The question is which of 14 crystals of space group C2 has a band gap of 2.499 eV, within 0.200 eV. The band gap is calculated for one candidate at a time with GLLB-SC in GPAW. All calculations use structures relaxed beforehand with PBEsol. The mean atomic mass of each candidate is already known and is listed in the following table.

| candidate | mean atomic mass (u) |
|---|---|
| Si3Ge3N8 | 29.59 |
| BiSbS3 | 85.38 |
| Zn6Te4SeS | 84.48 |
| LiAgP2S6 | 36.91 |
| Si3CO8 | 18.69 |
| GeSnSe2S2 | 68.90 |
| BiSbTe3 | 142.71 |
| Ta2ZnO6 | 58.14 |
| Al2Ga4SbAs4P | 65.44 |
| SiSnSe4 | 77.11 |
| BiSbSe3 | 113.53 |
| SiGe3O8 | 31.16 |
| HfTiSe2S2 | 74.74 |
| NaLi2AgH8N4 | 13.05 |

Earlier results for crystals of space group C2 show that those with a higher mean atomic mass mostly have a smaller band gap. This guides the choice of the next candidate. The first calculation, for Zn6Te4SeS, yields a band gap of 1.938 eV. Too low a result calls for a lower mean atomic mass. The candidate HfTiSe2S2, at 74.74 u, gives 2.468 eV. With this result the search among the crystals is complete, after two runs.